Calculations with PBEsol in VASP are carried out at several settings of strain along [010] under uniaxial stress in order to determine where the uniaxial stress of Sr2MnO3 (Immm) reaches −2.19 GPa, within 0.20 GPa. The set of admissible settings is restricted to -1, -0.5, +0.5 and +1 %.

At −0.5 %, the starting point, the calculation returns −1.02 GPa. The present value is too high. As more stretching needs more tensile stress, the appropriate next setting is −1 %. The calculation at this setting gives −2.13 GPa. This result is within the tolerance, and the search ends after two runs.